### Identifying a crystal with a prescribed defect formation energy among zinc vacancies

Which of 11 zinc vacancies has a defect formation energy of 5.6 eV, within a tolerance of 0.2 eV? To answer this, the defect formation energy of individual candidates is calculated in turn with PBEsol in VASP.

The following table lists the outward shift of the neighbours of the candidates, taken from earlier calculations.

| candidate | crystal structure | defect | mean outward shift of neighbours (Å) |
|---|---|---|---|
| Zn2Sn3O8 | P6_3mc | Zn vacancy (4-fold site), cell of 25 atoms | 0.1 |
| InGaZnO4 | R3m | Zn vacancy, cell of 27 atoms | 0.2 |
| Zn6Se5S | Cm | Zn vacancy (site 4 of 6), cell of 23 atoms | -0.1 |
| Zn3BeO4 | I-42m | Zn vacancy (site 1 of 2), cell of 31 atoms | 0.2 |
| Li4Zn4As3P | P-43m | Zn vacancy, cell of 23 atoms | 0.0 |
| ZnCd2Te2Se | P3m1 | Zn vacancy, cell of 23 atoms | -0.2 |
| Zn3CdSeS3 | P3m1 | Zn vacancy (next to 4 S), +3% biaxial strain in the (0001) plane, cell of 31 atoms | 0.0 |
| Ba2ZnWO6 | Fm-3m | Zn vacancy, cell of 39 atoms | 0.0 |
| Zn5Te3Se2 | R3m | Zn vacancy (site 1 of 5), cell of 29 atoms | -0.1 |
| MgZnTe2 | P3m1 | Zn vacancy, cell of 35 atoms | -0.1 |
| MgZnO2 | Cm | Zn vacancy, +3% biaxial strain in the (11-20) plane, cell of 31 atoms | 0.4 |

Earlier results for zinc vacancies show that those with a larger outward shift of the neighbours mostly also have a higher defect formation energy. This tendency guides the choice of candidates here.

1. For the Zn vacancy in Li4Zn4As3P, the first crystal considered, the defect formation energy comes out as 2.0 eV.
2. Since the result falls short of the target, the next candidate is chosen with a larger outward shift of the neighbours. This is the Zn vacancy in MgZnO2, with an outward shift of the neighbours of 0.4 Å, and its calculation yields 5.7 eV.

As this value is within the tolerance of the target, the search is concluded, and this crystal is the one sought.